Determination of the biaxial strain in the (0001) plane that yields a target minimum direct gap in GaInO3 (R32)

We determine the biaxial strain in the (0001) plane at which the minimum direct gap of GaInO3 (R32) reaches 1.49 eV to within 0.02 eV, using PBE calculations performed with VASP. The set of settings at which runs were possible comprises -2.4, -1.2, 0, +1.2 and +2.4 % and no others.

A first calculation is made at +2.4 %, giving 1.31 eV. A result that is too low at the outermost setting leaves only one direction open. The subsequent run therefore used 0 %, for which the value was 1.57 eV. A straight line through the last two runs reaches the target at approximately +0.7 %. The nearest available setting, +1.2 %, gives 1.48 eV. The result agrees with the target of 1.49 eV within the tolerance, which concludes the search.

The following table summarises all runs in the order in which they were performed.

```
strain (%),minimum direct gap (eV)
2.4,1.31
0,1.57
1.2,1.48
```